Selection of crystals that contain germanium with a given mean nearest-neighbour distance

Which of 11 crystals that contain germanium has a mean nearest-neighbour distance of 2.3751 Å, within 0.0200 Å? The mean nearest-neighbour distance is calculated with LDA in VASP, one candidate at a time. The table below gives the known mean atomic mass of every candidate.

| candidate | structure | mean atomic mass (u) |
|---|---|---|
| GeSnPb4C2 | P3m1 | 130.5 |
| Y2Ge2O5 | P-3m1 | 44.8 |
| Zr2Ni2SiGe3 | Pm | 68.2 |
| Mg2SiGeN4 | P2_1 | 25.7 |
| ZrHfSiGeO8 | P-1 | 41.5 |
| ZrWSi2Ge2 | Amm2 | 79.4 |
| NiPtGe2 | Pmn2_1 | 99.8 |
| TiGeO4 | Pmn2_1 | 30.7 |
| SiGe5Sn2 | Aem2 | 78.6 |
| MgGeN2 | R3m | 31.2 |
| Ti3Co3Si2Ge | P-62m | 49.9 |

For crystals that contain germanium, earlier results indicate that the mean nearest-neighbour distance is mostly larger where the mean atomic mass is higher. The choice of candidates follows this. The search begins with MgGeN2. Its mean nearest-neighbour distance is 1.8630 Å. The result falls short of the target. The next candidate therefore has a higher mean atomic mass: ZrWSi2Ge2 (79.4 u), which gives 2.7000 Å. A straight line through the last two results puts the target at a mean atomic mass of about 60.7 u. Of the remaining candidates, Zr2Ni2SiGe3 comes nearest (68.2 u) and gives 2.4480 Å. Being above the target, this calls for a lower mean atomic mass. Ti3Co3Si2Ge, at 49.9 u, gives 2.3757 Å. This crystal satisfies the tolerance and is the one looked for, and the search concludes after four runs.